A target maximum zone-centre phonon frequency without LO shift among crystals of space group R3m

The question here is which of 13 crystals of space group R3m has a maximum zone-centre phonon frequency without LO shift of 183 cm⁻¹, within 20 cm⁻¹. The maximum zone-centre phonon frequency without LO shift is calculated for one candidate at a time with PBE+D3(BJ) in VASP. For each candidate, the mean nearest-neighbour distance is already known from earlier calculations and is given in the following table.

```
candidate,mean nearest-neighbour distance (Å)
LiAlNCl,2.131
GaInTe2,2.697
LiInNCl,2.291
Hg2AsCl,2.642
LiGaNCl,2.125
Mg2AsI,2.602
ZnSiN2,1.779
SbAsTe2S,2.831
SnPbAsP,2.593
NiICl,2.535
ZnCdAsCl,2.489
Sb2Te2Se,2.953
SiPbSb2,2.682
```

Within crystals of space group R3m, earlier results show that the maximum zone-centre phonon frequency without LO shift is mostly lower where the mean nearest-neighbour distance is larger. This tendency guides the selection.

A first calculation for GaInTe2 yields 241 cm⁻¹. Too high a result points to a larger mean nearest-neighbour distance, and SbAsTe2S, at 2.831 Å, is calculated next, yielding 214 cm⁻¹. To bring the value down, the next candidate is Sb2Te2Se, whose mean nearest-neighbour distance is larger at 2.953 Å. The result is 179 cm⁻¹. Since the result is close enough to the target of 183 cm⁻¹, this is the crystal sought, found after three runs.